Among 8 crystals that contain selenium, we look for a formation energy of -0.193 eV/atom, within 0.020 eV/atom, by computing one candidate at a time with LDA in GPAW. The following table gives the known mean atomic mass of each candidate.

```
candidate    structure  mean atomic mass (u)
GaGeSbSe4        I-4m2                    83
Zn4TeSeS2         P3m1                    67
BeCdTeSe          P3m1                    82
GeSb2Te2Se2       Imm2                   104
BeCd2Se3         I-4m2                    78
Pd3PbSe4          Pmmm                   105
Zn2CdSe3         I-4m2                    80
Sn2Pb2Se3S      I4/mmm                   115
```

The choice follows a trend from earlier results: among crystals that contain selenium, a higher mean atomic mass mostly comes with a higher formation energy.

Our first calculation, for GeSb2Te2Se2, gives -0.074 eV/atom. Since the result is too high, the next candidate has a lower mean atomic mass. GaGeSbSe4 (83 u) gives -0.211 eV/atom. This makes it the crystal sought, and the search stops here.